CdPbS2 (I4/mcm): pressure required for a target lattice parameter a

Runs with r2SCAN in GPAW 26.7.0 are used to locate the pressure at which the lattice parameter a of CdPbS2 (I4/mcm) equals 7.05 Å, within 0.01 Å. Runs can be set up at 0, 1.5, 3, 4.5 and 6 GPa. Intermediate settings are not possible.

Run 1, at 4.5 GPa, gives 7.10 Å. Current value: too high. Since pressure usually shortens the lattice parameters, the next setting is 6 GPa. Result: 7.05 Å. That meets the target 7.05 Å within tolerance. Search stopped after two runs.